Control of band gap in MgSiN2 (Pna2_1) by shear strain between [010] and [001]

At which shear strain between [010] and [001] does the band gap of MgSiN2 (Pna2_1) come to 4.23 eV, within 0.02 eV? Calculations with LDA, performed in SIESTA 5.4.2, are used to answer this. Calculations are available only at the following settings: 0, +2.25, +4.5 and +6.75 %.

At +6.75 %, the initial run gives 4.20 eV. The first run used the setting at one end of the available range, and its result was too low. Only settings on one side therefore remain, and the next run uses +4.5 %. It gives 4.29 eV. The search ends without a setting that satisfies the tolerance. Between the adjacent settings +4.5 % and +6.75 % the result crosses 4.23 eV, but neither value is close enough. Of the two, +6.75 % comes closest with 4.20 eV. Interpolating linearly, the target would be reached at about +6.0 %.